Calculations with PBEsol, performed in GPAW, are used to determine the pressure at which SiGe15 (Pm) attains a mean nearest-neighbour distance of 2.433 Å, within 0.002 Å. Runs are restricted to the settings 0, 1, 2 and 3 GPa.

The first run, at 0 GPa, gives 2.446 Å. At this stage the result was too high. It is known that pressure usually brings the atoms closer together. Accordingly, the search moved to 1 GPa, where the calculated value was 2.434 Å. The result 2.434 Å at 1 GPa meets the target, and the search ends after two runs.